This entry searches for the biaxial strain in the (001) plane at which the maximum zone-centre phonon frequency without LO shift of Nb2AlCu (Pmmm) is 348 cm⁻¹, allowing 1 cm⁻¹. PBEsol calculations in VASP supply the values. For reference, the settings that can be run are -1, 0, +1 and +2 %. Values in between cannot be computed directly.

I start at 0 %, which gives 352 cm⁻¹.

The result lies above the target, and the direction is not yet known. A run at -1 % gives 355 cm⁻¹.

From the last two runs, a linear estimate gives +1.3 %. The closest setting available is +1 %, and it gives 347 cm⁻¹.

This lies within the tolerance of the target, so the search ends here.